Among 12 crystals that contain cadmium, we look for one whose formation energy comes to -0.8296 eV/atom, with a tolerance of 0.0300 eV/atom. We compute the formation energy candidate by candidate, using rev-vdW-DF2 in VASP.

The following table shows the mean nearest-neighbour distance of the candidates, which earlier calculations provide.

```
candidate           mean nearest-neighbour distance (Å)
CdSn5Se6 (Cmm2)                                   2.867
CdSiAsF (P3m1)                                    2.363
CdPbI4 (P2/m)                                     3.073
CdAg2GeTe4 (I-42m)                                2.708
Mg2CdSnS4 (Pmm2)                                  2.538
Cd3H4O5 (P-3m1)                                   1.431
CdPbSe2 (Pmn2_1)                                  2.748
Cd3Bi2S2Cl8 (C2/m)                                2.622
CdCu2SnO4 (I4mm)                                  2.063
CdCuO2 (P4/mmm)                                   2.071
CdSiF6 (P4/mmm)                                   1.849
CdSnTeS (R3m)                                     2.892
```

For crystals that contain cadmium, earlier results link a larger mean nearest-neighbour distance to a higher formation energy in most cases, and this guides the choice.

1. For the first candidate, CdSiAsF, we obtain -0.4883 eV/atom.
2. Since the last value is too high, the next candidate is CdCuO2, with a smaller mean nearest-neighbour distance of 2.071 Å. We obtain -0.8415 eV/atom.

The result falls within the tolerance, so this is the crystal the search is after.